Target: a volume per atom of 19.09 Å³ for TaMoS4 (P-6m2), within 0.03 Å³. Setting: biaxial strain in the (0001) plane. Method: rev-vdW-DF2 in VASP 6.6.1. Calculations are available only at -0.75, 0, +0.75 and +1.5 %.

At +0.75 %, the result is 18.85 Å³. Because stretching a crystal usually gives it more volume, a result that is too low points to +1.5 %. That setting gives 19.08 Å³. This is within the tolerance of the target, so the search stops.